### Finding the pressure that gives Sc2O3 (R-3c) a target minimum direct gap

Search for Sc2O3 (R-3c): at what pressure is the minimum direct gap equal to 6.287 eV, within 0.005 eV? Each run is an HSE06 calculation in VASP. Before these calculations, all structures had been relaxed with PBEsol. Runs are available only at 0, 2, 4 and 6 GPa.

The first run is at 0 GPa. It gives 6.217 eV. The first run used the setting at the end of the range, and its value was too low. Only settings on one side remain. The next run uses 4 GPa and gives 6.288 eV. This is within the tolerance. The search ends. An interpolation between the runs puts exactly 6.287 eV at about 3.94 GPa.